Finding a target ionisation energy among sheets that contain selenium

The aim was to find which of 14 sheets that contain selenium had an ionisation energy of 6.37 eV, within 0.05 eV. The ionisation energy was calculated for one candidate at a time with HSE06@PBE in GPAW. The crystal structures had been relaxed with PBE+D3(BJ) before these calculations.

Before the search, the band gap of each candidate was already known from earlier calculations:

| candidate | form | band gap (eV) |
|---|---|---|
| W2MoSe2S4 | single layer | 2.325 |
| GaIn3Se3S | 2 layers | 1.744 |
| GeAsSe | single layer | 2.741 |
| Bi2TeSe2 | turned 180°, Se over Te | 1.215 |
| ZrHfSeS3 | single layer | 1.714 |
| HfSn3Se8 | single layer | 0.895 |
| InBi2SbTe3Se3 | 2 layers | 0.740 |
| Ga3InSe2S2 | 2 layers | 2.321 |
| BiSb3Te5Se | 2 layers | 0.570 |
| ZnSe | 2 layers | 2.970 |
| In2Sb2Te3Se3 | single layer | 0.929 |
| HfPtSe4 | 2 layers | 0.979 |
| Bi4Te4SeS | 2 layers | 0.819 |
| MoSe2 | turned 180°, Se over Mo | 1.589 |

In earlier results for sheets that contain selenium, those with a larger band gap mostly also had a higher ionisation energy, and this trend guided the search.

The first candidate was BiSb3Te5Se, with an ionisation energy of 4.79 eV. Being too low, this pointed to a crystal with a larger band gap. The choice was GeAsSe, with 2.741 eV, and it gave 6.19 eV. The result was below the target, and the next candidate was chosen with a larger band gap. This was ZnSe (2.970 eV), which gave 6.39 eV. The target of 6.37 eV was met by ZnSe, at 6.39 eV, after three runs.